We search 14 crystals of three elements for a volume per atom of 26.1 Å³. The tolerance is 0.9 Å³. Candidates are calculated one at a time with PBE in VASP.

The mean atomic mass is available for all candidates:

\begin{tabular}{lr}
\hline
candidate & mean atomic mass (u) \\
\hline
NaYbF3 (cubic perovskite) & 50.6 \\
ZrTaS3 (P4/mmm) & 73.7 \\
MgCdS4 (I4/mmm) & 44.2 \\
Al2GaN3 (Imm2) & 27.6 \\
Ta2AlN3 (P3m1) & 71.8 \\
GaAl3As4 (I-42m) & 56.3 \\
CsHf2Os (P6\_3/mmc) & 170.0 \\
MgZn2O3 (R32) & 33.8 \\
Na2Ca2Se3 (R-3m) & 51.9 \\
Ta2AlN2 (Cmmm) & 83.4 \\
Mg3Al3Pd2 (Pm-3m) & 45.8 \\
MgSn4N (P6/mmm) & 85.5 \\
GaIn2P3 (P-3m1) & 65.4 \\
Ba4YW (P4/mmm) & 137.0 \\
\hline
\end{tabular}

Earlier results for crystals of three elements show a trend. Those with a higher mean atomic mass mostly have a larger volume per atom. We use this to guide the choice.

We start with Ta2AlN3. The result is 12.5 Å³. Below the target, so we move to a higher mean atomic mass. Ba4YW (137.0 u) yields 48.6 Å³. Linear estimate from the last two results: mean atomic mass about 96.4 u. Closest remaining candidate MgSn4N (85.5 u) gives 23.4 Å³. The search ends here without a match. From the results so far and the rule that guided the search, the wanted crystal should have a mean atomic mass between 85.5 u and 137.0 u. None of the untried candidates has a mean atomic mass in that range. The closest result was that of MgSn4N, at 23.4 Å³.